## Biaxial strain in the (001) plane as a control on the density of ScNiSb (half-Heusler)

Our target is a density of 6.869 g/cm³ for ScNiSb (half-Heusler), within 0.010 g/cm³. We vary the biaxial strain in the (001) plane and calculate each setting with PET-OMAD-S+D3(BJ) in UPET 0.3.1. Runs are available at 0, +0.75, +1.5 and +2.25 % and at no other setting, so the answer must be one of these.

Our first setting is 0 %. It gives 7.087 g/cm³.

So far the result is too high. We know that stretching a crystal usually lowers its density. This points us to +1.5 %, and the run there gives 6.938 g/cm³.

The last two runs, joined by a straight line, put the target at about +2.19 %. We take +2.25 % as the nearest setting and find 6.864 g/cm³.

This result meets the target within the tolerance, and the search ends.